### Searching point defects in crystals that contain zinc for a wanted change in volume per atom

We look among 13 point defects in crystals that contain zinc for one with a change in volume per atom of 1.42 %, within 0.10 %. Each candidate is calculated separately with rigid-ion Morse in LAMMPS. The distance to the site's neighbours of every candidate is already known from previous calculations. The values are collected here:

```
candidate   crystal structure                      defect  mean distance to neighbours (Å)
Zn2GeSnO6                  R3  Si-doped, cell of 40 atoms                           1.8637
ZnSi2SnO7                  C2  Ge-doped, cell of 33 atoms                           1.7202
MgZnGe2O6                  R3  Si-doped, cell of 40 atoms                           1.8425
MgZn5O6                    R3  Mn-doped, cell of 24 atoms                           2.0647
ZnSnO3                    R3c  Ge-doped, cell of 40 atoms                           1.9311
MgZn3O4                 P-4m2  Ni-doped, cell of 32 atoms                           1.9755
MgZn2O3                Cmc2_1  Ni-doped, cell of 24 atoms                           1.9751
ZnO               zinc blende  Co-doped, cell of 32 atoms                           1.9803
Mg3ZnSn2O8               R-3m  Ge-doped, cell of 28 atoms                           1.7339
ZnGeO3                    R3c  Si-doped, cell of 40 atoms                           1.8628
Zn3CoO4                    Pm  Mg-doped, cell of 32 atoms                           1.9862
MgZnO2                     Cm                      25% Ni                           1.9729
Mg3ZnGe2O8               R-3m  Si-doped, cell of 28 atoms                           1.6345
```

Previous results for point defects in crystals that contain zinc indicate that the change in volume per atom is mostly larger when the distance to the site's neighbours is larger. That helps us choose among the candidates. The first candidate is Si-doped MgZnGe2O6, and its change in volume per atom comes out as −0.87 %. With the value too low, the next choice is Mn-doped MgZn5O6, which has a larger distance to the site's neighbours of 2.0647 Å and gives 1.39 %. The search ends here, since this is the crystal we wanted.